The task is to find the shear strain ε_xy at which the energy above the undeformed crystal of GaP (zinc blende) reaches 5.1 meV/atom, to within 0.3 meV/atom. Calculations with PBEsol in the unnamed code are used to answer it. Calculations can only be run at the following settings: +0.29, +0.57, +0.86, +1.14, +1.43, +1.71 and +2 %.

A first calculation at +0.57 % yields 0.5 meV/atom.

It is known that the energy rises as the crystal is deformed further. As the present value is too low, the next run uses +1.43 %, which returns 3.5 meV/atom.

The last step went the right way but not far enough, so the next run was at +1.71 %. It gives 4.9 meV/atom.

The value falls within tolerance, which concludes the search after three runs.